Looking for the right ionisation energy among films with (110) faces

The search here runs through 9 films with (110) faces, looking for an ionisation energy of 6.64 eV within 0.05 eV. Each candidate is calculated in turn with HSE06+D3(BJ), using VASP. Before these calculations, the crystal structures had been relaxed with r2SCAN. For every candidate, the band gap is known from previous calculations:

| candidate | crystal structure | film | band gap (eV) |
|---|---|---|---|
| CdSnAs2(110) | I-42d | 8.7 Å | 1.254 |
| Ca2AuN(110) | Cmcm | 10.3 Å | 0.256 |
| RbKIBr(110) | P4/mmm | 13.8 Å | 5.083 |
| MgO(110) | zinc blende | 11.4 Å | 4.430 |
| BeSnAs2(110) | I-42d | 15.8 Å | 0.960 |
| CdO(110) | zinc blende | 7.2 Å | 1.741 |
| InAs(110) | zinc blende | 6.4 Å | 1.086 |
| CdGeAs2(110) | I-42d | 6.3 Å | 1.045 |
| LiGe2N3(110) | Cmc2_1 | 9.6 Å | 3.787 |

Earlier results for films with (110) faces show that those with a larger band gap mostly have a higher ionisation energy as well, which helps guide the choice.

First up is CdGeAs2(110), with a result of 5.54 eV.

Since the value is below the target, CdO(110) follows, its band gap of 1.741 eV being larger. It returns 6.54 eV.

To bring the value up, a crystal with a larger band gap is chosen: LiGe2N3(110), at 3.787 eV. It gives 6.48 eV.

That result for LiGe2N3(110) does not fit the rule of thumb, showing that more than band gap is at play. More candidates remain to be tried. To bring the value up, a crystal with a larger band gap is chosen: MgO(110), at 4.430 eV. It gives 6.63 eV.

This crystal fits, and the search ends here.